## Searching over the strain along [111] under uniaxial stress for a chosen maximum zone-centre phonon frequency without LO shift of KH (rock salt)

Which strain along [111] under uniaxial stress brings the maximum zone-centre phonon frequency without LO shift of KH (rock salt) to 484.90 cm⁻¹, give or take 0.80 cm⁻¹? The calculations below, done with PBE+D3(BJ) in VASP 6.6.1, settle it. Settings other than -2, -1, 0, +1 and +2 % could not be run, so only those values are covered.

First try: 0 %, which gives 487.33 cm⁻¹. Since the value is too high and a single point gives no direction, I tried -1 % next, which gives 493.70 cm⁻¹. Moving that way didn't help, so the run goes to +2 % instead. It gives 482.35 cm⁻¹. From a linear estimate through the last two runs, the target should be near +1.3 %. The closest available setting, +1 %, gives 485.45 cm⁻¹. So +1 % does it, giving 485.45 cm⁻¹, within range of 484.90 cm⁻¹, after four runs.